## Finding the biaxial strain in the (100) plane at which W3MoSe5S3 (Cm) reaches a target density

We look for the biaxial strain in the (100) plane that brings the density of W3MoSe5S3 (Cm) to 8.58 g/cm³ (tolerance 0.02 g/cm³), using PET-OMAD-S+D3(BJ) in UPET. Runs are possible only at -1.6, -0.8, 0, +0.8 and +1.6 %.

A run at 0 % opens the search with 8.79 g/cm³.

Because stretching a crystal usually lowers its density, a value that is too high calls for a step toward +1.6 %. That run yields 8.58 g/cm³. This lies within the tolerance, so the search ends after two runs.